I want the biaxial strain in the (10-10) plane at which ScInO3 (R3c) has a band gap of 2.763 eV, to within 0.008 eV. To find it, I run PBEsol calculations in VASP. Runs are only possible at -1.5, -0.75, 0, +0.75 and +1.5 %.

The first run, at 0 %, gives 2.816 eV.
Too high. I need a second run to see which way to move, and at -1.5 % I obtain 2.877 eV.
A straight line through the last two runs reaches the target at about +1.30 %. The nearest available setting is +1.5 %, which gives 2.708 eV.
A linear estimate from the last two runs puts the target at about +0.52 %. I use the nearest setting, +0.75 %, and obtain 2.767 eV.
The result lies within the tolerance, and I end the search.